This search concerned the pressure needed for GaAlP2 (P3m1) to reach a mean nearest-neighbour distance of 2.3424 Å, within 0.0008 Å. The mean nearest-neighbour distance was calculated with SevenNet-l3i5+D3(BJ), using SevenNet 0.13.0. Runs could be performed only at 0, 0.5, 1, 1.5 and 2 GPa.

The first value obtained, at 0 GPa, was 2.3550 Å. The value so far was too high. Since pressure usually brings the atoms closer together, the next run used 1 GPa, which gave 2.3464 Å.

A linear estimate from the last two runs put the target at about 1.47 GPa, so the next run was made at the nearest available setting, 1.5 GPa. It gave 2.3423 Å. The search was therefore finished, having reached 2.3424 Å within the tolerance.